Pr2CuO4 (I4/mmm): setting the density through the choice of biaxial strain in the (001) plane

The question is at which biaxial strain in the (001) plane the density of Pr2CuO4 (I4/mmm) reaches 7.15 g/cm³, within 0.01 g/cm³. I approached it with PBE calculations in VASP 6.6.1. Calculations can only be run at the following settings: 0, +0.8, +1.6 and +2.4 %.

At 0 %, the calculation gives 7.23 g/cm³. At this point the result is too high. It is known that stretching a crystal usually lowers its density, so the search moves to +1.6 %. This gives 7.07 g/cm³. A straight line through the last two runs reaches the target at about +0.80 %. The nearest available setting is +0.8 %, which gave 7.15 g/cm³. With the result inside the tolerance, the search stops at this point.